Here the task is to tune the thickness of a film with (010) faces until the minimum direct gap of CuAgS (Cmcm) is 0.86 eV, within 0.04 eV. The runs are done with PBE+D3(BJ) in SIESTA. The atomic positions and cell shapes were relaxed with PBE first. You can only run the calculation at the following settings: 3.4, 6.8, 10.3 and 13.7 Å.

Starting at 6.8 Å, we obtain 1.49 eV. The result is too high, but a single run cannot tell us which way to move. A second run at 10.3 Å gives 1.06 eV. That moved toward the target, but not far enough. The next run is further on, at 13.7 Å, and gives 0.85 eV. That is close enough to the target of 0.86 eV, and we stop after three runs.